The question addressed was which of 11 crystals of space group P3m1 attains a minimum direct gap of 1.0 eV, within 0.1 eV. The minimum direct gap was calculated successively for single candidates, using GLLB-SC with GPAW. All structures had been relaxed previously, using PBEsol.

Known values of the mean atomic mass for the candidates are listed as follows.

```json
[
  {"candidate": "YSc2Ga3N6", "mean atomic mass (u)": 39.3},
  {"candidate": "AlGa3Sb4", "mean atomic mass (u)": 90.4},
  {"candidate": "YGaN2", "mean atomic mass (u)": 46.7},
  {"candidate": "Zn3BeSeS3", "mean atomic mass (u)": 47.5},
  {"candidate": "AlGa5P6", "mean atomic mass (u)": 46.8},
  {"candidate": "Al2GaSb3", "mean atomic mass (u)": 81.5},
  {"candidate": "CaZnTeSe", "mean atomic mass (u)": 78.0},
  {"candidate": "YScO3", "mean atomic mass (u)": 36.4},
  {"candidate": "MgBeSe2", "mean atomic mass (u)": 47.8},
  {"candidate": "Zn2HgS3", "mean atomic mass (u)": 71.3},
  {"candidate": "MgZn7O8", "mean atomic mass (u)": 38.1}
]
```

In earlier results for crystals of space group P3m1, candidates with a higher mean atomic mass mostly showed a smaller minimum direct gap. The search is directed accordingly.

For Zn3BeSeS3, calculated first, the result was 3.4 eV. Since the last result was too high, a candidate with a higher mean atomic mass was taken. For Zn2HgS3 (71.3 u), 1.7 eV was obtained. Drawing a straight line through the previous two results pointed to a mean atomic mass of about 81.1 u. Among those left, Al2GaSb3 (81.5 u) was closest. Its result was 1.0 eV. This crystal meets the tolerance and is recorded as the result of the search, which required three runs.